Share of Cl replaced by I and the Young's modulus of KCl (rock salt)

The task is to find the share of Cl replaced by I at which KCl (rock salt) has a Young's modulus of 16.7 GPa, within 0.3 GPa. The runs use PBEsol in Quantum ESPRESSO 7.5. The calculations can be done at 0, 25, 75 and 100 % and at no other setting.

The first run is at 100 %. It gives 16.1 GPa. The first run used a setting at one end of the range. Its result was too low. Only settings on one side remain. The next run uses 75 % and gives 17.5 GPa. The search ends without a match. The target 16.7 GPa falls between the results for 75 % and 100 %, two neighbouring settings. Neither lies within the tolerance. 100 % comes closest, at 16.1 GPa. Linear interpolation puts the target near 89 %.